Which biaxial strain in the (0001) plane brings the volume per atom of Ti4CrN3 (P6_3/mmc) to a set value?

At which biaxial strain in the (0001) plane does the volume per atom of Ti4CrN3 (P6_3/mmc) reach 10.770 Å³, within 0.020 Å³? You answer this with PBEsol calculations in VASP. For this task, you pick your runs from -1, -0.5, 0, +0.5 and +1 % and from nothing else.

The first run, at +1 %, gives 10.934 Å³.
The current value is too high. From physics we know that stretching a crystal usually gives it more volume, so +0.5 % is the sensible next choice. It yields 10.848 Å³.
The last two runs, joined by a straight line, suggest about +0.05 %. The closest available choice is 0 %, and it yields 10.758 Å³.
With this result the search is complete.